At which biaxial strain in the (0001) plane does the volume per atom of SiGe (R-3m) reach 22.31 Å³, within 0.04 Å³? We answer this with PBEsol calculations in CP2K 2026.2. The workflow accepts only -1, -0.5, 0, +0.5 and +1 % as settings, so the answer has to come from this list.

We begin with 0 %, which gives 21.92 Å³. So far the result is too low. We know that stretching a crystal usually gives it more volume, so the next run uses +0.5 % and gives 22.10 Å³.

The linear estimate from the last two runs points to about +1.08 %, so we run the nearest setting, +1 %, and get 22.28 Å³. This meets the target of 22.31 Å³ within the tolerance, which ends the search after three runs.